There are 13 crystals that contain lanthanum. We need one with a maximum zone-centre phonon frequency without LO shift of 1080.8 cm⁻¹ within 30.0 cm⁻¹. Each candidate is run separately with PBE in VASP 6.6.1.

Earlier runs already give the mean nearest-neighbour distance for all candidates. See the table.

| candidate | structure | mean nearest-neighbour distance (Å) |
|---|---|---|
| LaLuSO2 | P3m1 | 2.24 |
| La2Be3P4 | P-6m2 | 2.30 |
| LaNi2 | cubic Laves | 2.76 |
| LaTlO3 | cubic perovskite | 2.33 |
| LaLuS3 | P3m1 | 2.75 |
| LaAlAu | P6_3/mmc | 2.89 |
| La2PN | P4/mmm | 2.86 |
| Li3La | Cu3Au type | 3.37 |
| La2CdP2Te | P-6m2 | 2.74 |
| LaBO3 | P2_1/m | 1.59 |
| SrLaTaZnO6 | F-43m | 2.16 |
| La2CdS4 | spinel | 2.71 |
| LaB2 | I4/mmm | 1.93 |

For crystals that contain lanthanum, earlier results show a trend: those with a larger mean nearest-neighbour distance mostly have a lower maximum zone-centre phonon frequency without LO shift. The search uses this. The first run is on LaLuS3. It gives 277.9 cm⁻¹. The value falls short. A crystal with a smaller mean nearest-neighbour distance should help. LaBO3, at 1.59 Å, gives 1233.5 cm⁻¹. Linear estimate from the last two results: mean nearest-neighbour distance near 1.78 Å. Closest remaining candidate: LaB2, at 1.93 Å. Result: 1086.8 cm⁻¹. This crystal fits the target 1080.8 cm⁻¹. The search ends here, after three runs.